We used VASP with LDA to work out which share of P replaced by As gave InP (zinc blende) a lattice parameter a of 5.9551 Å, allowing 0.0100 Å either way. Only the settings 0, 25, 50, 75 and 100 % are admissible for the calculations.

To begin with we ran at 100 %, and the result was 6.0360 Å. That first run, at the outermost setting, gave a value that was too high. Nothing lay past it, so we went the other way to 75 %, and the result was 5.9849 Å. The linear estimate from the last two runs put the target at about 60 %, so we went to 50 %, the nearest available setting. That gave 5.9321 Å. In the end no setting worked. The target of 5.9551 Å lay between the results for 50 % and 75 %, which were neighbours, but neither result fell within the tolerance. The closer one was 50 %, with 5.9321 Å. A straight line between the two results reached the target at about 61 %.

The runs we described are gathered here in the order in which we carried them out.

| share replaced (%) | a (Å) |
|---|---|
| 100 | 6.0360 |
| 75 | 5.9849 |
| 50 | 5.9321 |